We want the biaxial strain in the (110) plane at which Al2Cu (I4/mcm) has a mean nearest-neighbour distance of 2.537 Å, to within 0.002 Å. To find it we run EAM in LAMMPS 22 Jul 2025 at several settings. Runs are possible only at 0, +1, +2 and +3 %.

Our first setting is 0 %. It gives 2.525 Å.

The value so far is too low. Since stretching a crystal usually moves its atoms apart, the next setting to try is +1 %, which gives 2.536 Å. That meets the target of 2.537 Å within the tolerance, so no further runs are needed.